# A search over crystals that contain mercury for a chosen band gap

The task is to find, among 13 crystals that contain mercury, a crystal whose band gap is 1.61 eV to within 0.08 eV. Each candidate is calculated in turn with PBEsol+U, using VASP 6.6.1. All calculations start from structures that were relaxed with PBEsol in a previous step. The following table shows the known mean atomic mass of all candidates.

```
candidate           mean atomic mass (u)
BaMg2Hg3O6 (C2/m)                   73.6
CuHgPb2O4 (P4/mmm)                  92.8
Mg2CdHg3O6 (C2/m)                   71.6
Zn5Hg2TeS6 (R3m)                    74.9
MgZnHgTe3 (Imm2)                   112.2
Hg7Se2S5 (I-4m2)                   123.0
FeHgPb2O4 (P4/mmm)                  91.9
Mg2CuHg3O6 (C2/m)                   67.5
CoHg3O4 (Pm)                        90.6
CaMg2Hg3O6 (C2/m)                   65.5
Ga2HgS4 (I-4)                       66.9
Mg2ZnHg3O6 (C2/m)                   67.6
Zn2Hg2TeSe3 (Pm)                   112.1
```

For crystals that contain mercury, earlier results suggest that a higher mean atomic mass mostly goes with a smaller band gap. This trend helps us decide which candidate to try next.

1. We start with Mg2CuHg3O6, whose band gap comes out as 1.16 eV.
2. The result lies below the target. Following the rule of thumb, we pick a crystal whose mean atomic mass is lower, namely CaMg2Hg3O6 (65.5 u), and obtain 2.09 eV.
3. Since we are above the target, the next candidate should have a higher mean atomic mass. We choose Ga2HgS4, whose mean atomic mass is 66.9 u, and get 1.56 eV.

This crystal is therefore the one we were looking for, and the search ends here.